Sought here is the biaxial strain in the (0001) plane at which ScAlN2 (P3m1) attains an elastic constant C33 of 95 GPa, within 4 GPa, as calculated with PBEsol in Quantum ESPRESSO. For this search, the permitted settings are 0, +0.8, +1.6 and +2.4 % and no others.

At +1.6 %, the first run gives 121 GPa.

This is above the target, and one run does not show which way to go, so a second run is made at +2.4 %. It gives 97 GPa. Since the result falls within the tolerance of the target, the search ends.